## Choosing the thickness of a film with (100) faces that gives WMoSi4 (C2/m) a wanted density of states near the Fermi level

The question is at which thickness of a film with (100) faces the density of states near the Fermi level of WMoSi4 (C2/m) reaches 1.05 states/eV per atom, within 0.04 states/eV per atom. Calculations with RPBE in SIESTA answer it. The structures used here were not relaxed with the same method. Their relaxation had been done with PBEsol. The available settings are limited to 3.9, 7.8, 11.7 and 15.6 Å.

The first setting tried is 15.6 Å. The calculation gives 0.27 states/eV per atom.

The first run was made at a setting at one end of the range, and its value was too low, so only settings on one side remain. The next run therefore uses 11.7 Å, which gives 0.38 states/eV per atom.

The last step helped but did not go far enough. The next run, at 3.9 Å, goes further. It gives 1.07 states/eV per atom.

That meets the target of 1.05 states/eV per atom. No further runs are needed.